The question is at which biaxial strain in the (001) plane the mean nearest-neighbour distance of Na2IBr (P4/mmm) reaches 3.129 Å, within 0.002 Å. I answered it with PET-OMat-S calculations in UPET 0.3.1. At the moment the only settings I can compute are -1.5, -1, -0.5 and 0 %.

The first run, at -1.5 %, gives 3.114 Å.

The current value is too low. The relevant fact here is that stretching a crystal usually moves its atoms apart. Following it, the next setting is -0.5 %. That run gives 3.146 Å.

A linear estimate through the last two runs points to about -1.03 %. -1 % is the nearest setting available, and it gives 3.130 Å.

This hits the target: -1 % gives 3.130 Å.